Using VASP 6.6.1 with PBE+rVV10L, I went through 8 crystals that contain indium one at a time to find one with an effective electron mass of 0.245 mₑ, within 0.010 mₑ. Here is the band gap for each candidate, taken from earlier calculations.

```json
[
  {"candidate": "YGaInN3", "structure": "P3m1", "band gap (eV)": 1.0},
  {"candidate": "LiLu4InS8", "structure": "F-43m", "band gap (eV)": 0.8},
  {"candidate": "YScInN3", "structure": "P3m1", "band gap (eV)": 1.2},
  {"candidate": "InP", "structure": "wurtzite", "band gap (eV)": 0.5},
  {"candidate": "Al5Ga2InSb2As6", "structure": "Pm", "band gap (eV)": 0.5},
  {"candidate": "InBSbP", "structure": "R3m", "band gap (eV)": 0.4},
  {"candidate": "YAlInN3", "structure": "P3m1", "band gap (eV)": 1.6},
  {"candidate": "Ga3InSe4", "structure": "P3m1", "band gap (eV)": 0.6}
]
```

For crystals that contain indium, previous results show the effective electron mass is mostly larger where the band gap is larger. We use this to pick the next candidate.

YScInN3 goes first and comes out at 0.476 mₑ. The result is above the target, so the next candidate should have a smaller band gap. Ga3InSe4 has 0.6 eV and comes out at 0.098 mₑ. A straight line through the last two results puts the target at a band gap of about 0.8 eV. Among the remaining candidates, LiLu4InS8 comes nearest, at 0.8 eV. It gives 0.250 mₑ. This result fits, so this crystal is the answer and the search ends.